Among 12 crystals of space group R-3m, I searched for one with a mean nearest-neighbour distance within 0.0500 Å of 2.3216 Å, calculating the candidates one at a time with optB88-vdW in CP2K.

For all candidates, the mean atomic mass was known beforehand. It is listed here.

```
candidate,mean atomic mass (u)
In2Te3,122.5
CuRhO2,49.6
B6Bi,39.1
ZrHfC2,73.4
ScInN2,46.9
Pb2TeSe,155.2
CdCN2,38.1
Hf2SiC,99.3
Sc6InN7,34.5
Ge2TeSe,88.0
ZnAl,46.2
Sn2TeSe,111.0
```

For crystals of space group R-3m, earlier results indicate that a higher mean atomic mass mostly goes with a larger mean nearest-neighbour distance, and I chose the candidates with this in mind. A first run for B6Bi gives 1.8292 Å. That is too low, so I turned next to a crystal with a higher mean atomic mass: ZrHfC2, whose mean atomic mass is 73.4 u. It gives 2.3342 Å. This is the crystal sought, with a value that matches 2.3216 Å within the tolerance.